Adjustment of pressure to reach a set density for ZnCd2PbSe4 (P3m1)

This search determined the pressure at which the density of ZnCd2PbSe4 (P3m1) equalled 6.08 g/cm³ within 0.03 g/cm³, using PBE in VASP 6.6.1. Calculations could be carried out only at 0, 1.5, 3, 4.5 and 6 GPa.

At 0 GPa, the starting point, the result was 5.55 g/cm³.
The result up to this point was too low. Because pressure raises the density, the setting was changed to 3 GPa. This gave 5.92 g/cm³.
From the last two runs, a linear estimate placed the target at roughly 4.3 GPa. The nearest setting available was 4.5 GPa, which gave 6.09 g/cm³.
The result lay within the tolerance around the target of 6.08 g/cm³, so no further run was made.